For TlS (I4/mcm), we searched for the share of Tl replaced by Ga at which the lattice parameter c equals 6.5153 Å to within 0.0400 Å, using r2SCAN as implemented in VASP. The setting can take only the values 0, 25, 50, 75 and 100 %, and no other values were available for the calculations.

The first run, at 75 %, gives 6.1067 Å.
Because the value is too low and one run gives no direction, we made a second run at 100 %. This yields 6.0000 Å.
The change was in the wrong direction, so we tried 50 %, on the opposite side. This gives 6.5220 Å.
That result lies within the tolerance, so the search stops after three runs.
Interpolation between the runs suggests that the value equals 6.5153 Å at about 50.4 %.